The question here is the biaxial strain in the (100) plane at which Al4AsP3 (Pm) attains a mean nearest-neighbour distance of 2.360 Å, within 0.001 Å, and it is answered by calculations with PBEsol in VASP. Runs could be performed at -1.5, -0.75, 0, +0.75 and +1.5 % and at no other settings.

Starting at 0 %, the value obtained is 2.378 Å.

The value so far was too high. Since stretching a crystal usually moves its atoms apart, the next run moved to -0.75 %, which gave 2.369 Å.

On a straight line through the two latest results, the target falls at about -1.50 %, and the run at -1.5 %, the nearest available setting, gives 2.360 Å.

The result falls within the tolerance, which concluded the search.

For reference, the following table gathers every run described above in the sequence in which it was made.

| strain (%) | mean nearest-neighbour distance (Å) |
|---|---|
| 0 | 2.378 |
| -0.75 | 2.369 |
| -1.5 | 2.360 |